Pressure as a means of fixing the lattice parameter a of W (bcc)

For W (bcc), the pressure is sought that gives a lattice parameter a of 3.1821 Å, with a tolerance of 0.0010 Å. All runs use SevenNet-l3i5 in SevenNet 0.13.0. No setting other than 0, 2, 4 and 6 GPa can be used in the runs.

An initial run at 0 GPa returns 3.1890 Å. At this stage the result is too high, and pressure usually shortens the lattice parameters. Setting 2 GPa is therefore run next. It gives 3.1825 Å. This meets the target of 3.1821 Å within the tolerance, and the search stops here.